This section describes a search for the share of Ag replaced by Cu that brings the bulk modulus of AgBr (zinc blende) to 36.4 GPa, within a tolerance of 0.9 GPa. All runs used PBEsol in the unnamed code. Only the settings 0, 25, 50, 75 and 100 % are accessible in these calculations.

The first run, at 100 %, gives 54.8 GPa. Because the first run was made at an extreme setting and its value came out too high, the search can move in one direction only. With 50 %, the result is 44.1 GPa.

The linear estimate based on the last two runs is about 14 %. At 25 %, the nearest setting available, the result is 40.4 GPa. Moving in the same direction, but further, to 0 %, gives 36.5 GPa. This is within the tolerance, so the search is complete.